The problem is to find the pressure at which the lattice parameter a of Cs2Pb2I3Cl3 (P-4m2) reaches 5.62 Å, within 0.02 Å. Calculations with PET-MAD-S 1.6 in UPET are used to answer it. Runs may be carried out at 0, 1.5, 3 and 6 GPa, and at no other settings.

Starting at 3 GPa, we obtain 5.80 Å. As the value found so far is too high and pressure usually shortens the lattice parameters, the search continues with 6 GPa. The result at this setting is 5.63 Å. The result is within the tolerance, so the target of 5.62 Å is met and no further runs are needed.